Our target is a band gap of 11.20 eV for CsF (rock salt), within 0.20 eV. We vary the share of Cs replaced by Na and calculate each setting with mBJ in VASP 6.6.1. A relaxation with PBEsol provides the crystal structures for these calculations. At present the workflow accepts just the settings 0, 25, 50, 75 and 100 %.

At 75 %, the first calculation yields 8.83 eV. This is too low, and one run does not show which way to go, so we make a second run at 25 %. It gives 8.12 eV. The last step goes the wrong way, so we turn to 100 %, on the other side. It gives 11.12 eV. This is within the tolerance, so the search ends.